I looked for the strain along [0001] under uniaxial stress at which the minimum direct gap of ZnS (P6_3mc) comes to 2.030 eV, within 0.010 eV, using PBE in the unnamed plane-wave code. Settings other than 0, +1.5, +3 and +4.5 % cannot be run.

Run one, at +4.5 %: 1.769 eV. With the first run at the limit of the range giving a value that was too low, every remaining setting lies on one side of it. Next in line was +1.5 %, which gave 1.954 eV. A straight line through the last two runs reaches the target at about +0.3 %. The nearest available setting is 0 %, which gives 2.030 eV. The target is met at 0 %, with 2.030 eV, after three runs in total.